Exercise: the density of GaBP2 (P3m1) as a function of the biaxial strain in the (0001) plane

Using CP2K 2026.2 and LDA, we search for the biaxial strain in the (0001) plane at which GaBP2 (P3m1) reaches a density of 3.933 g/cm³ within 0.010 g/cm³. Calculations are available only at the following settings: -1, 0, +1 and +2 %.

A first calculation at 0 % returns 3.866 g/cm³.

So far the result is too low. We know that stretching a crystal usually lowers its density. Following that, the next run uses -1 % and yields 3.935 g/cm³.

We have reached the target of 3.933 g/cm³ within the tolerance, so we stop.

By interpolation, the setting for exactly 3.933 g/cm³ is about -0.97 %.